**Crystals of space group C2/m that contain nitrogen: identification of a crystal with a specified electronic permittivity**

Task: among 13 crystals of space group C2/m that contain nitrogen, find one with an electronic permittivity of 6.098 ± 0.200. Candidates are calculated one by one with PBEsol in the unnamed code. Values of band gap for the candidates are known from earlier calculations and are given in the following table.

| candidate | band gap (eV) |
|---|---|
| ZrSi4GeN8 | 1.333 |
| TaZnCdN3 | 1.125 |
| Sc3GaIn2N6 | 1.730 |
| YSc2In2N5 | 1.362 |
| Sc4AlGaN6 | 0.627 |
| GaAlN2 | 1.725 |
| MgZn2C3N6 | 2.341 |
| SiGe4SnN8 | 1.448 |
| Sc2Al3GaN6 | 1.649 |
| InAlN2 | 1.456 |
| ZnCd2C3N6 | 2.170 |
| Sc3Al2N5 | 0.495 |
| Al3InN4 | 3.030 |

In earlier results for crystals of space group C2/m that contain nitrogen, the electronic permittivity is mostly lower where the band gap is larger. This was taken as a guide for the search among crystals of space group C2/m that contain nitrogen. InAlN2 is calculated first: 7.429. Since the result is too high, Sc3GaIn2N6 follows, its band gap being larger at 1.730 eV. It gives 9.111. Departure from the rule of thumb at Sc3GaIn2N6: the result moved away from the target. More than the band gap is involved. The search is continued. To bring the value down, Al3InN4 is calculated (band gap 3.030 eV, larger): 6.130. With this result the search ends, since this crystal is the one being looked for.